### Search over pressure for a target volume per atom of Ba2ZrTiO6 (P4/mmm)

At which pressure does the volume per atom of Ba2ZrTiO6 (P4/mmm) reach 13.425 Å³, within 0.060 Å³? PBE calculations in GPAW answer this. You can run the calculation at 0, 4, 8 and 16 GPa, but at no other setting.

A first calculation at 0 GPa yields 14.059 Å³. So far the result is too high, and pressure lowers the volume per atom. The search therefore moves to 4 GPa and obtains 13.723 Å³. A straight line through the last two runs reaches the target near 7.5 GPa. The nearest available setting is 8 GPa, which gives 13.424 Å³. That meets the target 13.425 Å³ within the tolerance. Search complete after three runs.